We look for the biaxial strain in the (0001) plane that brings the volume per atom of MoS2 (P6_3/mmc) to 17.290 Å³, with a tolerance of 0.050 Å³, using LDA calculations in VASP. The runs are restricted to -2, -1, 0, +1 and +2 %, and no other settings can be used.

The first run, at 0 %, gives 17.007 Å³. At this stage the value is too low. We know that stretching a crystal usually gives it more volume, so we move to +2 % and obtain 17.547 Å³. A straight line through the last two runs reaches the target at about +1.0 %. The nearest available setting is +1 %, which gives 17.275 Å³. As this falls within the tolerance, we stop the search, having made three runs in total.